Goal: an effective hole mass of 0.238 mₑ (tolerance 0.010 mₑ) among 15 crystals that contain magnesium. Method: r2SCAN in the unnamed plane-wave code, one candidate per run. For each candidate, the band gap from earlier calculations is as follows.

```
candidate,band gap (eV)
MgHg2S3 (Imm2),0.943
Mg2Zn2TeS3 (P3m1),0.674
MgGeSb2 (Pna2_1),0.655
Mg2Cd2Te3S (Cm),1.661
MgCd2HgS4 (I-42m),1.612
MgCdSeS (Pmm2),2.170
Mg2Cd2HgTe5 (C2),1.512
MgZn4SeS4 (R3m),2.221
MgCd2Hg3S6 (Cm),0.761
MgZn2Se3 (Pmm2),2.211
MgHgS2 (Cm),1.486
MgHgS2 (I-42d),1.697
Mg2GeSnAs3P (P1),1.313
MgGeAsP (I2_12_12_1),1.586
Mg4Zn3O7 (R-3m),2.672
```

I guide the choice by a trend seen in earlier results for crystals that contain magnesium: those with a larger band gap mostly have a larger effective hole mass.

1. My first calculation was for Mg2Cd2HgTe5. It gave 0.292 mₑ.
2. Since the value exceeds the target, I took Mg2GeSnAs3P, whose band gap is smaller at 1.313 eV. The result was 0.240 mₑ.

This crystal is the one I was looking for.